Target for MgZn2Cd3O6 (Cm): a mean nearest-neighbour distance of 2.072 Å, within 0.001 Å. I vary the biaxial strain in the (001) plane and calculate each setting with SevenNet-l3i5 in SevenNet. My calculations are restricted to -0.8, 0, +0.8 and +1.6 %, so the answer has to come from those runs.

At −0.8 % the first run gives 2.067 Å. The last result is too low, and stretching a crystal usually moves its atoms apart. I therefore chose +0.8 % as the next setting. Result: 2.076 Å. The linear estimate from the last two runs is about +0.09 %. Nearest setting available: 0 %. Result: 2.072 Å. That is within the tolerance, so I stop here after three runs.